# Finding the biaxial strain in the (100) plane that gives ZrHfTi2Si2Ge2 (Pm) a chosen volume per atom

For ZrHfTi2Si2Ge2 (Pm), the question is which biaxial strain in the (100) plane brings the volume per atom to 16.145 Å³ within 0.030 Å³. Calculations with r2SCAN in VASP were used to find out. The calculations were limited to the settings -3, -2, -1 and 0 %. Any answer therefore refers to one of these values rather than to a point in between.

At 0 %, the first calculation gives 16.614 Å³. It is known that stretching a crystal usually gives it more volume. As the result up to this point was too high, this pointed towards -2 %, which gave 16.252 Å³. A straight line through the last two runs reaches the target at about -2.6 %. The nearest available setting is -3 %, which gives 16.084 Å³. No setting gave a result within the tolerance. The target of 16.145 Å³ lies between the results for -3 % and -2 %, which are neighbouring settings, but neither is close enough. The nearer of the two is -3 %, with 16.084 Å³, and a straight line between the two results reaches the target at about -2.6 %.